**Screening crystals of four elements for a target longitudinal speed of sound**

This search covers 15 crystals of four elements. The target is a longitudinal speed of sound of 6.782 km/s, with a tolerance of 0.200 km/s, and I calculate the candidates singly with SevenNet-0 in SevenNet.

The following table lists the known mean atomic mass for each candidate.

| candidate | structure | mean atomic mass (u) |
|---|---|---|
| YAl2InN4 | P-42m | 39.2 |
| LiHgPO4 | Pnma | 43.2 |
| SiGe4SnN8 | R3m | 39.2 |
| NiCu4AgSn2 | Pm | 82.3 |
| Na2TaNbO6 | P4/mmm | 41.6 |
| BaSrTa2O6 | Fm-3m | 68.3 |
| La2VCuS6 | Fm-3m | 58.5 |
| In3AsPN | Imm2 | 77.4 |
| Nb2WCN2 | P3m1 | 68.3 |
| AlGa3In6P10 | C2 | 61.7 |
| GaInSbAs | I2_12_12_1 | 95.3 |
| MnCoNiPt | Pmm2 | 91.9 |
| MgZn2CdTe4 | Cm | 97.2 |
| CaMgAsCl | Pmm2 | 43.7 |
| Sn4Te3SeS4 | Cm | 88.7 |

To choose the next candidate, I relied on earlier results for crystals of four elements: in these, a higher mean atomic mass mostly comes with a lower longitudinal speed of sound.

The first calculation, for LiHgPO4, gives 3.829 km/s. The value is too low. So the next pick is YAl2InN4, whose mean atomic mass is lower, at 39.2 u. It gives 6.855 km/s. With this result, I have found the crystal I was looking for, after two runs.